I search 13 crystals that contain cadmium for a band gap of 4.26 eV, within 0.20 eV. Each candidate gets its own G0W0@PBE calculation in VASP. I relaxed the crystal structures beforehand with r2SCAN, a different method from the one behind these values. Each candidate's mean atomic mass, already known beforehand, is in the table below.

| candidate | structure | mean atomic mass (u) |
|---|---|---|
| ZnCdSi2O6 | R3 | 33 |
| Zn2CdO3 | I-4m2 | 49 |
| CdZnS2 | P-4m2 | 60 |
| ZnCdSn2O6 | R3 | 51 |
| Cd2SiGeO6 | R3 | 42 |
| CaCd2As2 | P-3m1 | 83 |
| CdSe | zinc blende | 96 |
| ZnCdC2O6 | R-3 | 30 |
| CdS | rock salt | 72 |
| CdHClO | P6_3mc | 41 |
| CdGe2SnO7 | C2 | 44 |
| Mg3CdTeS3 | P3m1 | 51 |
| BaCdPF | P4/nmm | 75 |

For crystals that contain cadmium, earlier results show the band gap mostly falling as the mean atomic mass rises. I use this to pick the next candidate.

My first calculation is for CdSe and gives 1.22 eV. The value is too low. Next is CdZnS2, with a lower mean atomic mass of 60 u, and it gives 2.30 eV. The result falls short, so a crystal with a lower mean atomic mass comes next. For ZnCdSi2O6 (33 u) I get 4.94 eV. The linear estimate from the last two results points to a mean atomic mass of about 40 u. CdHClO is nearest among those left, with 41 u, and comes out at 4.29 eV. This lies within the tolerance, so the search ends with this crystal after four runs.